Here is how I searched 10 crystals that contain aluminium for an effective electron mass of 0.13 mₑ, to within 0.01 mₑ. Each candidate was calculated separately with RPBE+D3 in GPAW 26.7.0. Before these calculations I had relaxed the crystal structures with PBE. Here is the band gap for each candidate, taken from earlier calculations:

```
candidate	band gap (eV)
AlIn5P6 (P3m1)	0.8
AlGa2As3 (P6_3mc)	0.7
Al5GaN6 (P31m)	3.7
AlGa3S6 (Cm)	1.2
AlGa2P3 (P6_3mc)	1.5
AlGaInP3 (P3m1)	1.1
AlGa2N3 (P6_3mc)	2.4
AlGa3O6 (Cm)	2.5
AlGa3Se6 (Cm)	0.8
LaLuAl2O6 (I-42m)	4.0
```

Among crystals that contain aluminium, a larger band gap has mostly gone with a larger effective electron mass in earlier results. I let that steer which candidate to try.

I began with AlGa2As3 and found an effective electron mass of 0.05 mₑ. That was too low. I tried AlGa3S6 next, with a band gap of 1.2 eV, which is larger, and found 0.19 mₑ. The last two points, on a straight line, suggest a band gap of about 1.0 eV. Among those left, AlGaInP3 is nearest with 1.1 eV. It came out at 0.13 mₑ. That makes this the crystal I was after, matching 0.13 mₑ closely enough.